The question addressed is which biaxial strain in the (0001) plane brings the density of VSe2 (CdI2 type) to 6.165 g/cm³, within 0.007 g/cm³. Answers are obtained from PBE+D3(BJ) calculations carried out in the unnamed plane-wave code. Calculations are available only at the following settings: 0, +0.75, +1.5 and +2.25 %.

At +2.25 %, the initial calculation yields 6.024 g/cm³. So far the value is too low. It is known that stretching a crystal usually lowers its density. The search therefore moves to +1.5 %, and the result is 6.064 g/cm³.

A linear estimate from the last two runs places the target near −0.39 %. The closest setting available is 0 %, which yields 6.165 g/cm³. The result lies within the tolerance, so the search is concluded.